The aim was to find the pressure at which the lattice parameter a of MgAl2GeC (P3m1) reached 3.7434 Å, within 0.0030 Å. This was done with PBE calculations in VASP 6.6.1. The calculations were restricted to the settings 0, 1.5, 3, 4.5 and 6 GPa, and no other values were accessible.

Starting at 3 GPa, the first result was 3.7260 Å.

Because pressure usually shortens the lattice parameters, and the value obtained so far was too low, the appropriate next setting was 1.5 GPa. It gave 3.7431 Å.

Since this fell within the tolerance, the search stopped after two runs.